Matching a target maximum zone-centre phonon frequency without LO shift within crystals that contain tin

Target: a maximum zone-centre phonon frequency without LO shift of 140 cm⁻¹, within 20 cm⁻¹. Candidates: 16 crystals that contain tin. I calculate them one by one with MACE-MPA-0, in MACE. Each candidate's mean nearest-neighbour distance, taken from earlier calculations, is shown below.

| candidate | structure | mean nearest-neighbour distance (Å) |
|---|---|---|
| Ba2CeSnO6 | P4/mmm | 2.30 |
| GaSn11 | Cm | 3.02 |
| In3Ni3Sn2 | Pmm2 | 2.55 |
| SrNb2SnO6 | P4/mmm | 2.21 |
| HfFe5Ge2Sn2 | Cm | 2.54 |
| Mg3CdSn2O8 | Imm2 | 2.08 |
| ZrSnPb2Se6 | Cm | 2.64 |
| MgZn2SnO4 | P3m1 | 2.04 |
| Ba2RuSnO6 | P4/mmm | 2.22 |
| Zr2AuRhSn2 | R3m | 2.73 |
| ZrSnS4 | Imma | 2.58 |
| Ca2SnPbO6 | C2/m | 2.15 |
| Ge2SnTeSe2 | Immm | 2.87 |
| Sr2ZrSnO6 | Amm2 | 2.20 |
| Ru2SiSn | P2_1 | 2.49 |
| LiTbSn | half-Heusler | 2.86 |

Among crystals that contain tin, a larger mean nearest-neighbour distance has mostly gone with a lower maximum zone-centre phonon frequency without LO shift in earlier results. This guides my choice.

1. I start with Ca2SnPbO6. Its maximum zone-centre phonon frequency without LO shift comes out at 651 cm⁻¹.
2. Too high. Moving to a larger mean nearest-neighbour distance, the next choice is Ge2SnTeSe2 (2.87 Å), which yields 148 cm⁻¹.

This crystal fits, which ends the search.